# Finding which of the crystals of four elements reach a wanted minimum direct gap

Here 12 crystals of four elements are screened for a minimum direct gap of 1.01 eV, within 0.06 eV. The minimum direct gap of each candidate is computed separately with r2SCAN+rVV10 in VASP. Before these calculations, all structures were relaxed with rVV10.

Each candidate's mean atomic mass is already available. The values are given below.

| candidate | mean atomic mass (u) |
|---|---|
| SrPbPBr (Pmm2) | 101 |
| GaAsP2Se6 (R3) | 68 |
| ScBiSb2Te6 (Cm) | 126 |
| SnBiSbTe4 (R3m) | 137 |
| PbAs2Te2Se2 (R-3m) | 110 |
| GeBi3SbTe7 (P3m1) | 143 |
| TiSnPb2O6 (P4mm) | 68 |
| WMoTe2S2 (P3m1) | 100 |
| In3GeSbS7 (P3m1) | 64 |
| ScGe2SbS5 (P3m1) | 52 |
| NbSn2BiO6 (Pmm2) | 64 |
| PtGeSe2S2 (P2/m) | 82 |

The choice of candidates rests on earlier results for crystals of four elements. In these, the minimum direct gap is mostly smaller where the mean atomic mass is higher. The first calculation is for PtGeSe2S2. It yields a minimum direct gap of 0.51 eV. A result that is too low calls for a lower mean atomic mass. The candidate NbSn2BiO6 has 64 u. It yields 2.02 eV. The result is above the target. The next candidate, GaAsP2Se6, has a higher mean atomic mass of 68 u and gives 1.02 eV. The target was 1.01 eV, and this result lies within the tolerance. This crystal is therefore the one that was sought.